### Screening crystals of four elements for a target effective hole mass

Which of 11 crystals of four elements has an effective hole mass of 1.386 mₑ, within 0.050 mₑ? The effective hole mass is calculated with PBEsol in VASP, one candidate at a time.

For every candidate, the band gap is already available from previous calculations and is listed below.

```
candidate   structure  band gap (eV)
AlInC3N6          R3c           2.35
ZnCdSiTe4        Aem2           1.37
Zn2BeHgTe4         C2           0.93
Zr2HfSnO8       I-42m           3.65
Mg3Hg3Se5S       P31m           0.35
Ba3Zr2SnO9     P4/mmm           2.72
Ca2ZrTiO6         R3m           2.82
Ca2HgC3N6        C2/m           1.60
NaLiIn2Te4       I422           0.45
RbMg4ScAs4       P2/m           0.38
AlGa4As3P2         Cm           1.16
```

The band gap serves as a guide here, since earlier results for crystals of four elements show that a larger band gap mostly comes with a larger effective hole mass.

The calculation for RbMg4ScAs4, the first candidate, yields 0.204 mₑ. The result is below the target. We move to a larger band gap and take Ba3Zr2SnO9 (2.72 eV), which gives 1.276 mₑ. A straight line through the last two results puts the target at a band gap of about 2.96 eV. Nearest among the rest is Ca2ZrTiO6 (2.82 eV), which gives 1.392 mₑ. This crystal is the one sought, and the search ends here.